### Matching a desired effective electron mass within crystals that contain strontium

We search 10 crystals that contain strontium for an effective electron mass of 0.195 mₑ within 0.020 mₑ. The effective electron mass of each candidate is calculated separately with PBE in VASP.

For each candidate, the band gap has been calculated before. These values are summarised in the table that follows.

| candidate | band gap (eV) |
|---|---|
| K5Sr2P3 (I4/mmm) | 0.4 |
| K5Sr2P3 (Fmmm) | 0.4 |
| BaSr2Hf3O9 (Cmmm) | 3.7 |
| Sr2TaInN4 (C2/m) | 0.5 |
| Ba2SrHfTi2O9 (Cmmm) | 2.1 |
| Ba2SrTi3O9 (P-3m1) | 1.7 |
| SrCaHf2O6 (P4/mmm) | 3.7 |
| Ba2SrTi3O9 (P4mm) | 1.8 |
| Sr2TiPbO6 (Fm-3m) | 1.6 |
| BaSr2Ti3O9 (P3m1) | 2.3 |

For crystals that contain strontium, earlier results link the band gap to the effective electron mass. Those with a larger band gap mostly have a larger effective electron mass. The search makes use of this trend.

Candidate 1 is Ba2SrTi3O9 (P-3m1). Its effective electron mass is 0.591 mₑ. Too high a result calls for a smaller band gap. The candidate K5Sr2P3 (I4/mmm), at 0.4 eV, gives 0.182 mₑ. This crystal meets the target within the tolerance. The search is complete.